Finding a crystal with a given minimum direct gap among crystals that contain molybdenum

Here we search 11 crystals that contain molybdenum for one whose minimum direct gap comes to 1.178 eV within 0.030 eV. Calculations with LDA in GPAW 26.7.0 are run for one candidate at a time. Before these calculations, the structures had been relaxed with another method, rVV10. To guide the search, we can use the mean atomic mass of each candidate, which is already known and given in the table.

| candidate | mean atomic mass (u) |
|---|---|
| Mo4Te3Se4S (Pm) | 92.88 |
| WMoTe3S (P3m1) | 115.77 |
| WMoTe4 (Pmma) | 131.70 |
| WMoO6 (Pm) | 46.97 |
| WMoTe4 (C2/m) | 131.70 |
| WMo3Te8 (P-6m2) | 124.37 |
| Mo4Te7Se (Pm) | 113.00 |
| WMoTe2S2 (P3m1) | 99.85 |
| Mo2SeS3 (P3m1) | 61.18 |
| WMo3Se8 (P-6m2) | 91.95 |
| WMo3S8 (P-6m2) | 60.68 |

To choose among the candidates, we relied on a trend seen in earlier results for crystals that contain molybdenum: a higher mean atomic mass mostly goes with a smaller minimum direct gap.

We begin the search with WMoTe4 (Pmma) and obtain a minimum direct gap of 0.831 eV.

Since we are below the target, we look for a lower mean atomic mass. For Mo4Te7Se it is 113.00 u, and the result is 0.773 eV.

With Mo4Te7Se, the value went the wrong way, contrary to what the rule of thumb suggests. Evidently the mean atomic mass alone does not decide the outcome. We carry on. We need to bring the value up, so the next crystal should have a lower mean atomic mass. We pick WMo3Se8 (91.95 u) and get 1.185 eV.

This crystal fulfils the target of 1.178 eV. It is the one we were looking for, found after three runs.